### The volume per atom of TiWO5 (Pmn2_1) as a function of biaxial strain in the (010) plane

Using PET-OMat-S in UPET, I searched for the biaxial strain in the (010) plane that brings the volume per atom of TiWO5 (Pmn2_1) to 13.802 Å³, within 0.020 Å³. The settings are limited to -1, -0.5, 0, +0.5 and +1 %, so any run has to use one of them.

I began with a run at 0 % and got 13.576 Å³.
At this point the result was too low. It is known that stretching a crystal usually gives it more volume, and that told me which side to search on. The next setting was +1 %, with a result of 13.814 Å³.
Since this lies within the tolerance, no further runs were needed. The search took two runs in total.
Interpolating between the runs, I estimate that exactly 13.802 Å³ would be reached at about +0.950 %.